Pressure as a means of setting the Fermi velocity of ZnPt2Sn (F-43m)

This study identifies, by calculation, the pressure required for the Fermi velocity of ZnPt2Sn (F-43m) to equal 6.869 ×10⁵ m/s within 0.020 ×10⁵ m/s. All runs use rev-vdW-DF2 as implemented in CP2K 2026.2. No settings other than 0, 4, 8, 12 and 16 GPa were included in the calculations.

At 0 GPa, the first run returns 6.717 ×10⁵ m/s. With the extreme setting yielding an insufficient value in the first run, the remaining candidates all lie on a single side. The subsequent calculation at 8 GPa returns 6.877 ×10⁵ m/s.

The target is reproduced within the tolerance, and the search terminates at this point. Interpolating between the calculated points, the target of 6.869 ×10⁵ m/s itself would be attained at about 7.60 GPa.